**Matching a set minimum optical phonon frequency among crystals of space group R3m**

Target: a minimum optical phonon frequency of 27.56 cm⁻¹, within 4.00 cm⁻¹, among 11 crystals of space group R3m. Candidates are run one by one with PBE in Quantum ESPRESSO. The mean atomic mass of each candidate is already known:

| candidate | mean atomic mass (u) |
|---|---|
| MgSnN2 | 43 |
| CoPtSeO | 87 |
| KBrO3 | 33 |
| ZnCdO2 | 52 |
| MgRuN2 | 38 |
| MgHgSe2 | 96 |
| AlInCdO4 | 45 |
| GaAlN2 | 31 |
| LiCuIBr | 69 |
| CsGeCl3 | 62 |
| CsNbO3 | 55 |

Earlier results for crystals of space group R3m show that those with a higher mean atomic mass mostly have a lower minimum optical phonon frequency. This guides the choice here.

First: KBrO3, with a minimum optical phonon frequency of 66.25 cm⁻¹.

Too high. Next comes ZnCdO2, with a higher mean atomic mass of 52 u, giving 62.81 cm⁻¹.

Too high, so next is LiCuIBr, with its higher mean atomic mass (69 u). It comes out at 31.19 cm⁻¹.

With this result the search is complete: this crystal meets 27.56 cm⁻¹.